Target: a mean nearest-neighbour distance of 2.351 Å (within 0.002 Å) for Si3Ge (C2/m). The pressure is varied and each setting is calculated with r2SCAN in GPAW 26.7.0. The entries for this crystal cover 0, 1, 2, 3 and 4 GPa and no other settings.

A first calculation at 0 GPa yields 2.366 Å. The value so far is too high. Since pressure usually brings the atoms closer together, the next run uses 2 GPa, which gives 2.350 Å. This satisfies the tolerance. No more settings are tried.